I sought the biaxial strain in the (10-10) plane at which the maximum zone-centre phonon frequency without LO shift of SrTiO3 (R-3) reaches 688.2 cm⁻¹ within 1.0 cm⁻¹, using PBEsol calculations in the unnamed plane-wave code. Calculations can be carried out only at the following settings: -1.5, 0, +1.5 and +3 %.

The initial calculation at +1.5 % resulted in 680.6 cm⁻¹.

The result is too low, but one point cannot show the direction of change, so I added a run at −1.5 %. This gave 698.2 cm⁻¹.

From a linear estimate through the last two points, the target should lie at roughly +0.2 %. I chose 0 % as the nearest available setting, which gave 688.8 cm⁻¹.

This is close enough to 688.2 cm⁻¹ to fall within the tolerance, so no further runs were needed.

The runs discussed so far are summarised below, in the order in which I made them.

```
strain (%)  max. phonon at Γ, no LO shift (cm⁻¹)
1.5                                        680.6
−1.5                                       698.2
0                                          688.8
```